## Search among crystals of space group Pm that contain arsenic for a given band gap

One candidate at a time, PBE calculations in CP2K 2026.2 give the band gap of 10 crystals of space group Pm that contain arsenic, until one reaches 0.34 eV within 0.05 eV. Structural relaxation preceded these calculations and was done with r2SCAN.

Each candidate's mean atomic mass is already available, as listed below.

| candidate | mean atomic mass (u) |
|---|---|
| Al6As5P | 47 |
| Al7Ga2InSb6As4 | 74 |
| Al2GaIn2Sb3As2 | 87 |
| Al3Ga2In5Sb6As4 | 91 |
| TaNb2AsO10 | 43 |
| Al2Ga2In2Sb5As | 92 |
| AlGaInAs3 | 73 |
| AlIn2As3 | 80 |
| In6SbAs4P | 95 |
| AlGaInSb2As | 88 |

Among crystals of space group Pm that contain arsenic, a higher mean atomic mass has mostly gone with a smaller band gap in earlier results. The search uses this as a guide. First, Al3Ga2In5Sb6As4 is calculated: 0.00 eV. The value is below the target. A candidate with a lower mean atomic mass, Al7Ga2InSb6As4 at 74 u, gives 0.35 eV. With the target of 0.34 eV met within tolerance, this crystal ends the search. In total, two runs were made.